At which biaxial strain in the (100) plane does the band gap of W2Mo2SeS7 (Cm) reach 0.62 eV, within 0.03 eV? We answer this with calculations using GFN1-xTB in tblite. The calculations can be done only at 0, +1, +2 and +3 %.

At 0 %, the first run gives 0.81 eV.

The first run used the setting at one end of the range, and its result was too high. Only settings on one side of it are left. The next run uses +1 %. It gives 0.63 eV.

This result matches 0.62 eV within the tolerance. So the search is complete.